**Al4In3As4P3 (R3m): strain along [0001] under uniaxial stress required for a target mean nearest-neighbour distance**

Calculations with PBEsol in the unnamed plane-wave code determine at which strain along [0001] under uniaxial stress the mean nearest-neighbour distance of Al4In3As4P3 (R3m) reaches 2.467 Å within 0.001 Å. Runs exist for -1.6, -0.8, 0, +0.8 and +1.6 % and for no other setting.

At 0 %, the first run yields 2.456 Å.

The result is too low. It is known that stretching a crystal usually moves its atoms apart, which points to +1.6 %. The run at +1.6 % gives 2.467 Å.

This lies within tolerance, so the search stops after two runs.